For ZrHfS4 (P2/m), the biaxial strain in the (100) plane giving a strain normal to the plane of 1.65 % (within 0.20 %) is determined by a series of SevenNet-0+D3(BJ) runs in SevenNet. Calculations are available for -2, -1, +1 and +2 % only.

The search is started at −1 %, which gives 0.83 %.

So far the value is too low. −2 % is tried next, since a crystal that is stretched in a plane usually gets thinner across it. It gives 1.68 %. With this, the tolerance is satisfied. In total, two runs were made.